To find the pressure for which the lattice parameter c of Zn5CdS6 (P3m1) is 19.006 Å (within 0.005 Å), I ran a series of r2SCAN calculations in VASP. Only 0, 0.5, 1 and 1.5 GPa can be used as settings.

A first run at 0 GPa results in 19.082 Å. I found the value to be too high. As pressure usually shortens the lattice parameters, the next setting to try was 0.5 GPa, and it gave 19.045 Å. A straight line through the last two runs reaches the target at about 1.03 GPa. The nearest available setting is 1 GPa, which gives 19.009 Å. That is close enough to the target of 19.006 Å, and no further runs were needed.